Task: determine the thickness of a film with (11-20) faces for which the band gap of MgCdSeS (P3m1) equals 2.29 eV to within 0.02 eV, using RPBE+D3 calculations in GPAW. The geometries used here come from relaxations with r2SCAN. Calculations can only be run at the following settings: 6.2, 8.3, 10.4 and 12.5 Å.

Run 1 at 12.5 Å: 2.01 eV. Since the first run was already at an end of the range and came out too low, all remaining settings lie on one side. 10.4 Å is next and gives 2.11 eV. The step was in the correct direction yet fell short, so we move further, to 6.2 Å, and obtain 2.41 eV. With the target between the values at 6.2 Å and 10.4 Å, we take 8.3 Å and find 2.30 eV. The result agrees with the target of 2.29 eV within the tolerance, so no further runs are needed.

The table below lists every run described above, in the order in which it was carried out.

```
thickness (Å)	band gap (eV)
12.5	2.01
10.4	2.11
6.2	2.41
8.3	2.30
```